Identification of a crystal with a prescribed effective electron mass among crystals of space group P3m1

Which of 13 crystals of space group P3m1 has an effective electron mass of 1.02 mₑ, within 0.02 mₑ, is examined here with PBE+D3(BJ) in Quantum ESPRESSO, the effective electron mass being calculated for one candidate at a time.

Earlier calculations provide the band gap for each candidate, as summarized below.

```
candidate    band gap (eV)
AlGaTl2Se3S           0.32
Al2Tl2Se3S            0.61
Sn3SeS5               0.74
Pb2I3Br               2.21
SnPbP2                0.45
Al4SeS3               1.29
Ga3InS4               1.25
Na2CuBr2Cl            1.58
Mg2IBr3               3.03
NaSbTe2               0.50
BaGeCO                0.46
Cd6SeS5               0.74
Ca2BrCl3              4.94
```

The choice of candidates was guided by earlier results for crystals of space group P3m1, according to which those with a larger band gap mostly show a larger effective electron mass. The search is begun with BaGeCO, giving 0.14 mₑ. The result lies below the target. Accordingly, Ca2BrCl3, whose band gap of 4.94 eV is larger, is calculated next and gives 1.01 mₑ. The candidate meeting the target is Ca2BrCl3, with 1.01 mₑ.